Question: at which biaxial strain in the (0001) plane does the minimum direct gap of WS2 (P6_3/mmc) reach 1.378 eV, within 0.020 eV? Calculations with LDA in FLEUR answer it. The geometries come from a prior relaxation with PBE+D3(BJ). Only the settings 0, +1.2, +2.4 and +3.6 % are available for runs.

At 0 % the first run gives 1.810 eV. Since the first run sat at one end of the range and came out too high, only the settings on the opposite side are left. +2.4 % is next and gives 1.512 eV.

By a straight line through the last two points, the target lies at about +3.5 %. +3.6 % is nearest and gives 1.388 eV. The result is close enough to 1.378 eV, and the search is complete after three runs.